Which of 9 crystals of space group P3m1 has a shear modulus of 22.7 GPa, within 1.0 GPa? The shear modulus is calculated with SevenNet-0 in SevenNet 0.13.0, one candidate at a time. Values of mean nearest-neighbour distance for all candidates are available from previous calculations:

| candidate | mean nearest-neighbour distance (Å) |
|---|---|
| In2AsP | 2.601 |
| MgZn5Cd2S8 | 2.389 |
| Mg3HgSeS3 | 2.513 |
| YScAlN3 | 2.229 |
| YAlN2 | 2.013 |
| Ti2Cu3Ag | 2.638 |
| TiTaNb2Co8 | 2.493 |
| ZrHf3Mn8 | 2.566 |
| Zn3Te2Se | 2.589 |

As a guide, earlier data on crystals of space group P3m1 show that the shear modulus is mostly lower for those whose mean nearest-neighbour distance is larger. The first candidate is Mg3HgSeS3, with a calculated shear modulus of 16.0 GPa. Too low. Moving to a smaller mean nearest-neighbour distance, the next candidate is MgZn5Cd2S8 (2.389 Å), with a result of 23.5 GPa. This matches the target within the tolerance, so this crystal is the one sought.